Finding the biaxial strain in the (0001) plane at which Ca2AuBrO2 (R-3m) reaches a target mean nearest-neighbour distance

For Ca2AuBrO2 (R-3m), the biaxial strain in the (0001) plane giving a mean nearest-neighbour distance of 2.262 Å within 0.001 Å is located with HSE06 calculations in the unnamed plane-wave code. Runs exist for -4.5, -3, -1.5 and 0 % and for no other setting.

Starting at -4.5 %, the result is 2.253 Å. The result is too low. It is known that stretching a crystal usually moves its atoms apart, which points to -1.5 %. The run at -1.5 % gives 2.271 Å. A linear estimate from the last two runs puts the target at about -3.0 %. The nearest setting available is -3 %, which gives 2.262 Å. The result matches the target of 2.262 Å within tolerance, and no further runs are needed.

All runs described above are listed below in the order in which they were performed.

\begin{tabular}{lr}
\hline
strain (\%) & mean nearest-neighbour distance (Å) \\
\hline
-4.5 & 2.253 \\
-1.5 & 2.271 \\
-3 & 2.262 \\
\hline
\end{tabular}